For AlSb (zinc blende), runs with G0W0@PBE in ABINIT were used to locate the pressure that gives a minimum direct gap of 2.71 eV ± 0.04 eV. The crystal structures were relaxed beforehand with r2SCAN. The search is restricted to the computed settings, namely 0, 1.5, 3 and 4.5 GPa.

At 4.5 GPa, the initial calculation yields 2.83 eV.

The search began at the end of the range of settings. That result exceeded the target, which leaves settings in only one direction. Accordingly, 3 GPa followed, with a result of 2.64 eV. Between the adjacent settings 3 GPa and 4.5 GPa the result passes 2.71 eV, but neither setting gives a value within the tolerance. The best available is 3 GPa, which gives 2.64 eV. Interpolating linearly between the two suggests that the target would be reached near 3.6 GPa.